**Identifying a crystal among crystals that contain carbon with a required elastic constant C33**

The aim is to find, among 13 crystals that contain carbon, a crystal whose elastic constant C33 is 425.2 GPa to within 10.0 GPa. Candidates are calculated one after another using MACE-MPA-0 in MACE.

Values of the formation energy, known from earlier calculations, are listed for all candidates below.

```
candidate   structure  formation energy (eV/atom)
Zr3CN             R32                     -1.1072
Al2CS           I-42d                     -0.6098
SrC2           I4/mmm                     -0.0667
ZrVCN          P4/mmm                     -1.0000
HfTi2CN2         I4mm                     -1.5555
Ti3Nb2C2N3        R3m                     -1.1729
Ti2FeSnC       P4/mmm                     -0.4174
AlInC3N6          R3c                     -0.2838
Si9C5             R3m                      0.0745
Ti2TaC2      P6_3/mmc                     -0.6683
Si11C            P3m1                      0.1531
HfTaAl4C5         R3m                     -0.3710
Ti3W3C2N4        P3m1                     -0.8170
```

In earlier results for crystals that contain carbon, the formation energy and the elastic constant C33 mostly move in opposite directions, so that a higher formation energy tends to accompany a lower elastic constant C33. This informs the choice of candidate.

The search starts with Si9C5, and the result is 253.3 GPa. The value lies below the target. Moving to a lower formation energy, the next choice is Ti2TaC2 (formation energy: -0.6683 eV/atom), with the result 254.5 GPa. Since the value falls short of the target, the next candidate has a lower formation energy. This is HfTi2CN2 (-1.5555 eV/atom), which yields 511.2 GPa. A straight line through the last two results puts the target at a formation energy of about -1.2583 eV/atom. Of the remaining candidates, Ti3Nb2C2N3 comes closest (-1.1729 eV/atom), and it gives 430.1 GPa. This is the crystal that was sought, and the search ends here.